### The share of Ga replaced by Al required for a prescribed density in Ga2InN3 (Cm)

For Ga2InN3 (Cm), I determine with SCAN calculations in VASP the share of Ga replaced by Al at which the density comes to 5.31 g/cm³ within 0.08 g/cm³. I could only run calculations at 0, 25, 50, 75 and 100 %, so the answer is restricted to these settings.

At 50 %, the first calculation yields 5.70 g/cm³. Since the result is too high and one run does not indicate the direction, I add a run at 25 %, which gives 6.08 g/cm³. A straight line through the last two runs reaches the target at about 76 %. The nearest available setting is 75 %, which gives 5.30 g/cm³. This is close enough to 5.31 g/cm³ to meet the tolerance, and I stopped there.